Pressure as a control on the c-axis Drude plasma energy of CsO2 (I4/mmm)

The task: find the pressure at which CsO2 (I4/mmm) has a c-axis Drude plasma energy of 2.35 eV, within 0.01 eV. We calculate with PBE in VASP 6.6.1. Here the calculation accepts only a few settings, namely 0, 0.5, 1, 1.5 and 2 GPa.

A first calculation at 0 GPa gives 2.22 eV. Our first choice is the setting at one end of the range, and the result is too low. Only one side is left to search. We continue with 1 GPa, which gives 2.35 eV. The result matches 2.35 eV within the tolerance, which ends the search.